Which pressure gives AlBSbP (P3m1) a lattice parameter c of 6.297 Å? A deviation of up to 0.010 Å is accepted. The lattice parameter c is calculated with PET-MAD-S 1.6 in UPET. Calculations can be done for 0, 3, 6, 9 and 12 GPa and for no other setting.

At 0 GPa, the result is 6.355 Å. So far the result is too high. We know that pressure usually shortens the lattice parameters. That points to 6 GPa, which gives 6.240 Å. By a linear estimate, the target lies at about 3.0 GPa. The closest available setting is 3 GPa, and it gives 6.293 Å. The target is 6.297 Å, and this result lies within the tolerance. We stop here.